In this exercise, we search 11 crystals of three elements for one with a Fermi velocity of 7.893 ×10⁵ m/s, to within 0.200 ×10⁵ m/s. Each candidate is calculated separately with PBEsol in the unnamed plane-wave code. The atomic positions and cell shapes were relaxed with PBE first. For every candidate, the mean atomic mass is known in advance. Here are the values:

| candidate | structure | mean atomic mass (u) |
|---|---|---|
| MnCo2Ni | Pmm2 | 58 |
| Hg2PdPt | C2/m | 176 |
| FeCoNi | I4mm | 58 |
| In2PdPt | C2/m | 133 |
| MnCo2Pd | P4mm | 70 |
| FeNiPt | I4mm | 103 |
| MnCo2Pt | Pmm2 | 92 |
| MnFeNi | I4mm | 56 |
| Fe2CoNi | Cm | 57 |
| Mg2PdPt | C2/m | 88 |
| Cd2PdPt | C2/m | 132 |

We pick candidates with one trend in mind. In earlier results for crystals of three elements, a higher mean atomic mass mostly came with a higher Fermi velocity.

Starting with FeNiPt, we get a Fermi velocity of 2.893 ×10⁵ m/s.

The value is too low, so we choose In2PdPt, which has a higher mean atomic mass of 133 u. The calculation gives 7.971 ×10⁵ m/s.

That meets the target of 7.893 ×10⁵ m/s within the tolerance, so this is the crystal we wanted.